Tuning the volume per atom of CoSi2 (fluorite) by share of Co replaced by Ru

Aim: find the share of Co replaced by Ru at which CoSi2 (fluorite) has a volume per atom of 13.920 Å³ (tolerance 0.100 Å³). Method: LDA, run in the unnamed plane-wave code. Only 0, 25, 50, 75 and 100 % can be run, and nothing else is available.

The first calculation, at 100 %, comes out at 14.595 Å³. An end setting was used first and its value is too high. Only one side is left to search, and 50 % comes next, with 13.299 Å³. The last two runs, joined by a straight line, meet the target at roughly 74 %. Using 75 %, the nearest available, gives 13.972 Å³. This is close enough to 13.920 Å³, so the search ends here, after three runs.